Sr3Ca3Au2Hg2 (Amm2): vary biaxial strain in the (001) plane until the mean nearest-neighbour distance is 3.173 Å (tolerance 0.004 Å). Calculated with PBEsol using Quantum ESPRESSO. Runs are available only at -1, 0, +1 and +2 %.

The first calculation, at -1 %, gives 3.145 Å.

Value so far is too low. Since stretching a crystal usually moves its atoms apart, the next setting is 0 %, which gives 3.163 Å.

From a linear fit to the last two runs, target near +0.6 %. Closest setting +1 % gives 3.182 Å.

No setting meets the tolerance. 0 % and +1 % are neighbouring settings and the target of 3.173 Å lies between their results, but neither is close enough. Closest: +1 %, at 3.182 Å. Linear interpolation between the two reaches the target at about +0.5 %.